Which shear strain between [1-100] and [0001] brings the band gap of Ga3In3AsP5 (P3m1) to 1.407 eV? We accept results within 0.004 eV. Each run is done with GPAW 26.7.0 at the PBE0@PBE level. The crystal structures were relaxed beforehand with PBE. Only the settings 0, +1.5, +3 and +4.5 % are available for runs.

We start at 0 %. The result is 1.419 eV. The opening run used one end of the settings. Its value is above what we want. Only the settings on one side can help now. With +3 %, the result is 1.381 eV. The last two runs suggest, by a straight line, a setting of about +0.9 %. The closest we can use is +1.5 %. It gives 1.408 eV. That is within the tolerance of the target. The search ends here.